Which of these 12 films with (001) faces has a work function of 4.00 eV, to within 0.05 eV? We work through them one at a time with PBEsol in GPAW 26.7.0. From earlier calculations we already know the mean nearest-neighbour distance of every candidate. Here they are:

| candidate | crystal structure | film | mean nearest-neighbour distance (Å) |
|---|---|---|---|
| HfGe2(001) | Cmcm | 7.5 Å | 2.63 |
| RhAs2(001) | P2_1/c | 8.4 Å | 2.38 |
| Al4Ga(001) | C2/m | 6.1 Å | 2.79 |
| Li(001) | fcc | 15.1 Å | 3.05 |
| Zn(001) | fcc | 9.6 Å | 2.70 |
| Nb(001) | bcc | 14.7 Å | 2.78 |
| Li2CdAg3(001) | – | 14 Å, Cd at the surface | 2.75 |
| SnC(001) | rock salt | 9.5 Å | 2.33 |
| HfNi(001) | – | 8 Å, Hf at the surface | 2.55 |
| ScSe(001) | rock salt | 5.4 Å | 2.68 |
| ZrVC2(001) | – | 9 Å, V at the surface | 2.06 |
| YAs(001) | rock salt | 5.8 Å | 2.84 |

To pick candidates we lean on earlier results for films with (001) faces: those with a larger mean nearest-neighbour distance mostly have a smaller work function.

Our first calculation is for Zn(001): 4.51 eV.

Too high. The next candidate is Li(001), with a larger mean nearest-neighbour distance of 3.05 Å, and it gives 3.18 eV.

Drawing a straight line through the last two points, we expect the target near a mean nearest-neighbour distance of 2.83 Å. So we take YAs(001) (2.84 Å) and get 3.84 eV.

A linear estimate from the last two results points to a mean nearest-neighbour distance of about 2.79 Å. The closest remaining candidate is Al4Ga(001), at 2.79 Å. It gives 4.25 eV.

This search ended without a match. Going by the results so far and the rule that guided the search, the crystal we want should have a mean nearest-neighbour distance between 2.79 Å and 2.84 Å, but none of the candidates we have not yet tried falls in that range. The closest we came was YAs(001), at 3.84 eV.